Target: a density of 8.25 g/cm³ within 0.01 g/cm³ for Ni4SiGe (Pmc2_1). Variable: biaxial strain in the (100) plane. Calculations: PET-OMat-S, UPET 0.3.1. Runs can be made only at -2.4, -1.6, -0.8 and 0 %.

The first run is at 0 % and gives 8.12 g/cm³. Result so far: too low. Known relation: stretching a crystal usually lowers its density. Next setting accordingly: -1.6 %. Value: 8.25 g/cm³. This is within the tolerance, and the search ends.